At what biaxial strain in the (100) plane does WMoN3F3 (Cm) get an in-plane stress of -7.24 GPa, within 0.60 GPa? Calculations with PBEsol in VASP 6.6.1 answer that. Keep in mind that calculations could only be done for -2.4, -1.2, +1.2 and +2.4 %.

The first run, at -1.2 %, gives -3.48 GPa. So far the result is too high, and more stretching needs more tensile stress. That points to -2.4 %, and running it gave -7.35 GPa.

With that, the target is met within tolerance and no further runs are needed. By interpolation between the runs, the setting for exactly -7.24 GPa is near -2.37 %.